Which biaxial strain in the (0001) plane brings the mean nearest-neighbour distance of Ti3SiB2 (P6_3/mmc) to 2.2878 Å, within 0.0010 Å? Calculations with PBE, done in VASP, settle this. The available settings are -1.6, -0.8, 0, +0.8 and +1.6 %. No other setting can be run.

The first run, at 0 %, gives 2.2984 Å. Result so far: too high. From physics, stretching a crystal usually moves its atoms apart. The search therefore continues with −1.6 %, which gives 2.2879 Å. This lies within the tolerance. The search is complete after two runs.